Out of 11 crystals of space group P-3m1, I looked for one with a bulk modulus of 284 GPa, within 9 GPa. Each candidate was calculated in turn using PET-OMat-S in UPET.

The following table shows the mean nearest-neighbour distance of each candidate, which was obtained in earlier calculations.

| candidate | mean nearest-neighbour distance (Å) |
|---|---|
| Hf2TiC3 | 2.26 |
| Ta5AlC6 | 2.22 |
| TiNb3Al2Rh6 | 2.58 |
| Ni2HgSn | 2.64 |
| HfMo2N3 | 2.21 |
| MnCrBi2 | 2.87 |
| CrWMo2N4 | 2.14 |
| In2Pd9Sn | 2.85 |
| Cu5AuSn6 | 2.65 |
| AlGa2N3 | 2.09 |
| TiAl2Co3 | 2.50 |

In earlier results for crystals of space group P-3m1, the mean nearest-neighbour distance and the bulk modulus mostly move in opposite directions, with a larger mean nearest-neighbour distance going with a lower bulk modulus, and this guided the choice. First, MnCrBi2 was calculated, and the result is 56 GPa. Since the result is too low, I moved to CrWMo2N4, whose mean nearest-neighbour distance is smaller at 2.14 Å, and this gives 325 GPa. Based on a straight line through the last two results, the mean nearest-neighbour distance needed is about 2.25 Å. The closest remaining candidate is Hf2TiC3 (2.26 Å), giving 232 GPa. A linear estimate based on the last two results suggests a mean nearest-neighbour distance of about 2.19 Å. Of the remaining crystals, HfMo2N3 (2.21 Å) lies nearest to this, and its result is 291 GPa. As this falls within the tolerance, this crystal is the one sought, and no further crystals were examined.